We search for the biaxial strain in the (0001) plane that brings the minimum direct gap of AlGaSbAs (R3m) to 0.432 eV ± 0.007 eV, using PBEsol in VASP. The accessible settings are limited to -1.5, 0, +1.5 and +3 %.

The first run, at 0 %, gives 0.384 eV.

The value is too low, but a single point gives no direction. At +1.5 % the result is 0.323 eV.

A straight line through the last two runs reaches the target at about -1.2 %. The nearest available setting is -1.5 %, which gives 0.434 eV.

This meets the target within the tolerance, which ends the search.